## Tuning the lattice parameter c of Cu2PbPN (P4/mmm) by pressure

The aim is to find the pressure at which Cu2PbPN (P4/mmm) has a lattice parameter c of 5.10 Å, within 0.01 Å. Method: WC in SIESTA 5.4.2. The available settings are 0, 2, 4 and 6 GPa, and no others can be run.

The first run, at 2 GPa, gives 5.15 Å. So far the result is too high. Because pressure usually shortens the lattice parameters, the search moves to 4 GPa, which gives 5.10 Å. That result is close enough to 5.10 Å. The search stops after two runs.